We determine the biaxial strain in the (001) plane at which TiO2 (I4_1/amd) has a band gap of 2.398 eV. The tolerance is 0.030 eV. Calculations use r2SCAN as implemented in the unnamed code. Calculations are available only at -3, -1.5, 0, +1.5 and +3 %.

We start at 0 %. This gives 2.522 eV. This value is too high. One run does not show the direction, so we try +1.5 %. It gives 2.386 eV.

With this result inside the tolerance, the search stops. An interpolation between the runs places exactly 2.398 eV near +1.37 %.